The aim is to find, among 8 crystals that contain zirconium, a crystal with a maximum zone-centre phonon frequency without LO shift of 271.51 cm⁻¹, to within 7.00 cm⁻¹. Each candidate is calculated in turn with LDA in CP2K.

For each candidate, the volume per atom is already known from earlier calculations:

```
candidate            volume per atom (Å³)
ZrSnSe4 (P2/m)                     24.446
ZrTiSi2 (P2_1/m)                   15.620
ZrCr2 (cubic Laves)                14.120
ZrTiCo2Sb2 (P-4m2)                 16.996
ZrTiCo2As2 (P-4m2)                 14.748
Zr2N2O (I4/mmm)                    17.173
ZrTiCo2Bi2 (P-4m2)                 18.066
ZrTiCo2P2 (P-4m2)                  13.714
```

Among crystals that contain zirconium, a larger volume per atom has mostly gone with a lower maximum zone-centre phonon frequency without LO shift in earlier results. This guides which candidate I try next.

The search begins with ZrTiCo2As2, with a maximum zone-centre phonon frequency without LO shift of 304.81 cm⁻¹.

Above the target, so the next candidate should have a larger volume per atom. ZrTiCo2Sb2, at 16.996 Å³, gives 270.08 cm⁻¹.

This crystal meets the target, which ends the search after two runs.